## Screening of crystals that contain tin for Debye temperature

For 13 crystals that contain tin, the question is which one reaches a Debye temperature of 589 K within 20 K. One candidate after another is calculated with LDA, using VASP 6.6.1. Values of the volume per atom, taken from earlier calculations, are shown for every candidate in the table.

```
candidate            structure  volume per atom (Å³)
YSn3                Cu3Au type                24.378
GeSn                 rock salt                22.641
Hf2SiSnO8                I-4m2                11.584
SiSn                      Pmma                26.148
SiSnC2                   P-4m2                12.678
Cs2Sn2Br3Cl3                Cm                34.112
SiSn                     P-6m2                26.588
SiSn                 NiAs type                21.763
RbKSn2O3                  R-3m                20.814
TiSnO3        cubic perovskite                11.598
Si3SnC4                  P-43m                11.401
SrTi2SnO6                Fm-3m                11.558
MgSnO3                     R-3                11.018
```

Previous results show a trend within crystals that contain tin: a larger volume per atom mostly goes with a lower Debye temperature. The search uses this to choose.

For the first candidate, YSn3, the Debye temperature comes out as 201 K. Since the result falls short of the target, the next candidate is MgSnO3, with a smaller volume per atom of 11.018 Å³. Its result is 569 K. That crystal meets the target of 589 K, and the search stops here.